### Looking through crystals of space group Amm2 for the right mean nearest-neighbour distance

Which of these 13 crystals of space group Amm2 has a mean nearest-neighbour distance of 2.2582 Å, within 0.0300 Å? I calculated the mean nearest-neighbour distance one candidate at a time with r2SCAN in VASP. The candidates, with their mean atomic mass, which is known already:

```
candidate      mean atomic mass (u)
VW2N3                          76.8
In8As5P3                       86.6
Co5RuW2                        95.4
Li4TeSeO8                      25.9
GaIn3Sb3P                     101.3
GaCuS2                         49.3
Ta2NbTl3B2O12                  64.1
Pd2Pt3RuSi3                   109.3
Ni2BC                          35.1
TaNb2WMo                      129.3
Fe3CoNi4B4                     42.0
RbNbO3                         45.3
Si5Ge3                         44.8
```

Past results on crystals of space group Amm2 point one way. A higher mean atomic mass usually comes with a larger mean nearest-neighbour distance, and that helps decide what to try. The first run is for In8As5P3: 2.5921 Å. The result is above the target, so the next candidate should have a lower mean atomic mass. GaCuS2 has 49.3 u and comes out at 2.2694 Å. This crystal fits the target of 2.2582 Å. The search ends here.